# Pressure as a control on the density of TaNbCN (Cm)

Which pressure gives TaNbCN (Cm) a density of 11.42 g/cm³, within 0.01 g/cm³, is the question here, and calculations with PET-OMAD-S in UPET 0.3.1 settle it. Runs are available at 0, 1.5, 3, 4.5 and 6 GPa and at no other settings.

At 0 GPa, the first calculation yields 11.36 g/cm³.

The search now has a value that is too low. Because pressure raises the density, it turns to 1.5 GPa, and this run produces 11.42 g/cm³.

This is within the tolerance of the target value, so the search ends.